### Finding the biaxial strain in the (11-20) plane that gives BaMoS3 (P6_3/mmc) a chosen in-plane stress

At which biaxial strain in the (11-20) plane does the in-plane stress of BaMoS3 (P6_3/mmc) come to −1.0 GPa, within 0.2 GPa? We answer this with SevenNet-l3i5 calculations in SevenNet. We can run the calculation at -1.6, -0.8, +0.8 and +1.6 %, and at no other setting.

The search begins at +0.8 %. This gives 0.6 GPa. The value so far is too high. We know that more stretching needs more tensile stress. The next setting is therefore −0.8 %. It gives −0.7 GPa. This moved toward the target but did not reach it. The next setting is −1.6 %, beyond the last. It yields −1.5 GPa. The search ends without a match. Neighbouring settings −1.6 % and −0.8 % bracket the target −1.0 GPa. Both results lie outside the tolerance. Setting −0.8 % comes closest, with −0.7 GPa. Interpolating between the two gives about −1.10 %.